# Selection of a crystal by surface energy among films that contain selenium

Which of 14 films that contain selenium has a surface energy of 0.663 J/m² within 0.020 J/m²? Candidates are calculated one after the other with PET-MAD-S 1.6+D3(BJ) in UPET 0.3.1. Values of mean nearest-neighbour distance for each candidate, from earlier calculations, are listed below.

```
candidate,crystal structure,film,mean nearest-neighbour distance (Å)
Zn4CdSe4S(100),Imm2,8.0 Å,2.374
Sb2Te2Se(010),C2/m,8.4 Å,2.685
TeSe(100),C2,22.0 Å,2.551
ZnHgTeSe(11-20),R3m,8.6 Å,2.542
Zn3Se2S(11-20),P3m1,4.0 Å,2.310
AlGaSe3(010),Cm,7.6 Å,2.367
Zn3SeS2(010),Imm2,11.6 Å,2.305
InAgSe2(110),I-42d,13.1 Å,2.575
ZnInAsSe(11-20),R3m,16.7 Å,2.471
Cd3Hg2SeS4(100),I-4m2,4.2 Å,2.474
HgSe(110),zinc blende,4.3 Å,2.582
Cd5Se2S3(010),Cm,6.3 Å,2.507
Zn2Cd3Se2S3(11-20),R3m,4.0 Å,2.370
ZnCd4Te4Se(100),I-4m2,6.7 Å,2.684
```

Among films that contain selenium, a larger mean nearest-neighbour distance has mostly been found together with a lower surface energy in earlier results. This trend is used to select candidates.

1. The search starts with AlGaSe3(010), which gives 0.429 J/m².
2. Since the value is below the target, Zn3SeS2(010) is chosen next for its smaller mean nearest-neighbour distance of 2.305 Å. It yields 0.709 J/m².
3. A straight line through the last two results puts the target at a mean nearest-neighbour distance of about 2.315 Å. Of the remaining candidates, Zn3Se2S(11-20) comes nearest (2.310 Å), and it gives 0.513 J/m².

The search ends without a match. Based on the results so far and the selection rule, the wanted crystal should have a mean nearest-neighbour distance between 2.305 Å and 2.310 Å, but none of the remaining candidates falls in that range. The closest result was that of Zn3SeS2(010), at 0.709 J/m².